## Strain along [100] under uniaxial stress as a route to a target transverse strain in GaIn3Pt2 (P-4m2)

Calculations with PBE in GPAW 26.7.0 are used to find at which strain along [100] under uniaxial stress the transverse strain of GaIn3Pt2 (P-4m2) comes to -0.79 %, within 0.08 %. Runs could be performed at -2, -1, +1 and +2 % and at no other settings.

At -1 %, the first run yields 0.38 %. Here the value was too high, and a crystal that is stretched in one direction usually shrinks across it. The next setting chosen on that basis was +1 %, giving -0.41 %. The last two runs, joined by a straight line, point to about +2.0 %. The closest available setting, +2 %, gives -0.82 %. Since this is within the tolerance of the target value, the search was complete after three runs.